Effect of uniaxial strain along z on the volume per atom of Cu3N (Pm-3m)

Calculations with PBEsol in the unnamed code locate the uniaxial strain along z that brings the volume per atom of Cu3N (Pm-3m) to 13.35 Å³, within 0.02 Å³. Values exist only at -3, -2.4, -1.8, -1.2, -0.6 and 0 %, with no intermediate settings.

At −1.8 % the result is 13.10 Å³. The value so far is too low. Since stretching a crystal usually gives it more volume, the next run uses 0 %, which gives 13.34 Å³. The result matches the target of 13.35 Å³ within the tolerance, so the search ends after two runs.